Task: find the pressure at which Zn2TeSe (P-4m2) has a minimum direct gap of 1.053 eV (tolerance 0.010 eV). Method: LDA, in CP2K 2026.2. The admissible settings are 0, 2, 4 and 6 GPa, and no others.

First result, at 2 GPa, is 0.994 eV.

The value is too low. One run does not give the direction, so a second run follows at 6 GPa: 1.105 eV.

A straight line through the last two runs reaches the target at about 4.1 GPa. The nearest available setting is 4 GPa, which gives 1.056 eV.

This is within the tolerance, and the search ends.